Target: a Fermi velocity of 3.068 ×10⁵ m/s, within 0.100 ×10⁵ m/s. Candidates: 10 crystals of space group I4/mmm. Method: LDA (VWN) in FLEUR MaX-R8.1, one candidate per run. The crystal structures were relaxed beforehand with PBEsol. The mean atomic mass of every candidate is already known and is listed below.

```
candidate  mean atomic mass (u)
FeCo2Ni                      58
ScCu2                        57
Co2NiPt                      93
MoGe2                        80
Au3Pd                       174
CoPt2                       150
Al3Mo                        44
NbPd3                       103
WAs2                        111
Co2NiCu                      60
```

The choice of the next candidate follows a trend from earlier results for crystals of space group I4/mmm: where the mean atomic mass is higher, the Fermi velocity is mostly higher as well.

The search starts with WAs2, which gives 5.684 ×10⁵ m/s. Since the value is above the target, the search moves to a lower mean atomic mass. ScCu2, at 57 u, yields 5.006 ×10⁵ m/s. The result exceeds the target. Next comes Al3Mo, whose mean atomic mass is lower at 44 u. Result: 3.082 ×10⁵ m/s. This crystal is the one sought, and the search stops after three runs.